# Required pressure for a target change in volume per atom in CoNiRuSi6 (I4mm)

The change in volume per atom of CoNiRuSi6 (I4mm) depends on the pressure. Target: -2.7 %, tolerance 0.1 %. Each run is a SevenNet-0 calculation in SevenNet. Results can be obtained only for 1.5, 3, 4.5 and 6 GPa.

We begin at 6 GPa and get -3.6 %. Too low on the first run, which used an end setting. The remaining settings all lie on one side. Next: 3 GPa. Result: -1.9 %.

The last two points, joined by a straight line, hit the target near 4.4 GPa. Next run: 4.5 GPa. Result: -2.8 %. That meets the target. 4.5 GPa gives -2.8 %. The search took three runs.